### GaBAsN (P3m1): lattice parameter c as a function of pressure

A search was made for the pressure that brought the lattice parameter c of GaBAsN (P3m1) to 9.139 Å, within 0.010 Å, using calculations with rev-vdW-DF2 in VASP. The calculations were restricted to 0, 0.5, 1 and 1.5 GPa, and no other settings were available.

The search began at 0 GPa, where the result was 9.322 Å. The current value was too high, and because pressure usually shortens the lattice parameters, the search turned to the side this implied. At 0.5 GPa the result was 9.222 Å. A linear estimate put the target at approximately 0.92 GPa. The closest setting that could be used was 1 GPa, where the result was 9.133 Å. This met the target of 9.139 Å within the tolerance, and no further runs were made.